This experiment determines, with LDA in VASP 6.6.1, the strain along [0001] under uniaxial stress at which KBe2BO3F2 (R-3c) has a minimum direct gap within 0.010 eV of 5.974 eV. Before these calculations, all structures were relaxed with PBEsol. Calculations can be carried out at the following settings only: -1.2, 0, +1.2 and +2.4 %.

An initial run at 0 % returns 5.906 eV.

The value falls short of the target, and one run does not show which way to go, so +2.4 % is tried next. It gives 5.769 eV.

On a linear estimate the target lies at about −1.2 %. Of the settings available, −1.2 % is nearest. It gives 5.973 eV.

This meets the target of 5.974 eV within the tolerance, and the search stops here.